Which shear strain between [001] and [010] gives the wanted mean nearest-neighbour distance for CoPd (Pm)

At which shear strain between [001] and [010] does the mean nearest-neighbour distance of CoPd (Pm) equal 2.5406 Å, within 0.0020 Å? Calculations with PET-OMat-S in UPET settle it. The search is limited to 0, +2.25, +4.5 and +6.75 %. Runs cannot be made at any other setting.

First run: at 0 %, the value is 2.5640 Å. No setting lies past the one used first. That first value was too high. The search can therefore move in one direction only. It moves to +4.5 %, which gives 2.5402 Å. This is within the tolerance. The search ends. Interpolation between the runs puts exactly 2.5406 Å at about +4.42 %.